Runs with PBEsol in VASP are used to find the pressure at which K2ScTlBr6 (Fm-3m) reaches a density of 4.2 g/cm³. A deviation of up to 0.1 g/cm³ is accepted. We can run at 0, 2, 4 and 8 GPa. No other settings are possible.

The first run, at 0 GPa, gives 3.6 g/cm³.

So far the result is too low. Since pressure raises the density, the next run uses 4 GPa. The result is 4.2 g/cm³. The result lies within the tolerance. No further runs are needed.